My question here is which of 11 crystals that contain hafnium reaches an effective hole mass of 0.774 mₑ, with a tolerance of 0.030 mₑ. I answered it by calculating candidates one after another with r2SCAN+D3(BJ) in the unnamed plane-wave code. The following table summarises the band gap of each candidate, taken from calculations carried out earlier.

| candidate | structure | band gap (eV) |
|---|---|---|
| ZrHfSn4Se4S8 | Cm | 0.9 |
| ZrHfTi2S8 | P-1 | 0.6 |
| HfS2 | CdI2 type | 1.3 |
| ZrHf2Se4S2 | Cm | 0.9 |
| ZrHf2GeO8 | R3m | 2.8 |
| HfGe5N8 | I-4 | 2.0 |
| BaSrHf2O6 | Pmc2_1 | 4.3 |
| ZrHf2Se2S4 | Cm | 1.0 |
| Zr3HfS8 | P-4m2 | 1.2 |
| Hf2AlPt2Sb | I-42d | 1.2 |
| Zr2HfSe2S4 | Cm | 1.0 |

Earlier results for crystals that contain hafnium show that those with a larger band gap mostly have a larger effective hole mass. I use this to guide the choice of the next candidate.

I began with HfGe5N8, for which the effective hole mass comes out as 1.128 mₑ. The result is above the target. Moving to a smaller band gap, I took ZrHf2Se2S4, at 1.0 eV, which gives 0.315 mₑ. A straight line through the last two results puts the target at a band gap of about 1.6 eV. Of the remaining candidates, HfS2 comes nearest, at 1.3 eV, and it gives 0.785 mₑ. The search is over: this is the crystal that meets the target of 0.774 mₑ.